Finding a crystal with a given band gap among crystals that contain aluminium

Which of 11 crystals that contain aluminium has a band gap of 1.2 eV, within 0.2 eV? We calculated the band gap with PBE in Quantum ESPRESSO, one candidate at a time. Before these calculations, the structures were relaxed with PBEsol. The table gives the mean atomic mass, known beforehand for all candidates.

<table>
<tr><th>candidate</th><th>mean atomic mass (u)</th></tr>
<tr><td>TiTaAl4Ni2 (Pmm2)</td><td>56.8</td></tr>
<tr><td>Al8Co3Ru5 (Pmmm)</td><td>56.1</td></tr>
<tr><td>AlIn2As3 (I-4m2)</td><td>80.2</td></tr>
<tr><td>LaAlO3 (R-3c)</td><td>42.8</td></tr>
<tr><td>YSc2AlN4 (R3m)</td><td>32.7</td></tr>
<tr><td>Zr2HfAlN4 (I-4m2)</td><td>55.5</td></tr>
<tr><td>AlGaAsN (Cm)</td><td>46.4</td></tr>
<tr><td>AlBP2 (P-4m2)</td><td>24.9</td></tr>
<tr><td>CsAlMo2O8 (P-3m1)</td><td>40.0</td></tr>
<tr><td>Sc4Al3GaO12 (R3)</td><td>26.1</td></tr>
<tr><td>Sr2TaAlO6 (C2/m)</td><td>47.9</td></tr>
</table>

For crystals that contain aluminium, earlier results show that the band gap is mostly smaller where the mean atomic mass is higher. The search made use of this.

We began with Sc4Al3GaO12, which gives 4.4 eV. The result exceeds the target. Zr2HfAlN4, with its higher mean atomic mass of 55.5 u, gives 0.0 eV. A linear estimate places the target near a mean atomic mass of 47.5 u. The closest remaining candidate is Sr2TaAlO6, with 47.9 u, which gives 3.7 eV. The search ended without a match. From the results so far and the search rule, the wanted crystal should have a mean atomic mass between 47.9 u and 55.5 u. None of the untried candidates lies in this range. The closest result was that of Zr2HfAlN4, with 0.0 eV.